**Biaxial strain in the (001) plane as a route to a target band gap in Ta3NbO10 (Amm2)**

At which biaxial strain in the (001) plane does the band gap of Ta3NbO10 (Amm2) reach 2.807 eV, within 0.010 eV? Calculations with PBEsol in GPAW answer this. Only -3.6, -2.4, -1.2 and 0 % are possible as settings for the runs.

A first run at −2.4 % gives 2.902 eV. The result is too high, but a single run does not show the direction. The next run, at −3.6 %, gives 2.964 eV. Drawing a straight line through the last two results puts the target near −0.6 %. The next run is at 0 %, the nearest setting available, and gives 2.688 eV. A straight line through the last two points crosses the target at about −1.6 %. Of the available settings, −1.2 % is nearest. It gives 2.810 eV. This is within the tolerance. The search is complete.